At which pressure does the band gap of Ca2PI (R-3m) come to 1.24 eV, within 0.03 eV? Calculations with PBEsol in FLEUR MaX-R8.1 answer the question. The data set contains runs at 0, 2, 4 and 8 GPa only.

The search begins at 8 GPa, which gives 0.94 eV. The search opens at the extreme setting, and the result falls short of the target. Settings on one side are all that is left, and the next run, at 4 GPa, yields 1.18 eV. The last step goes the right way but not far enough, so the next run moves on to 2 GPa. It gives 1.32 eV. No setting meets the target. The results at 2 GPa and 4 GPa, two neighbouring settings, bracket 1.24 eV, but neither lies within the tolerance. The closest is 4 GPa, with 1.18 eV, and a straight line between the two results reaches the target at about 3.1 GPa.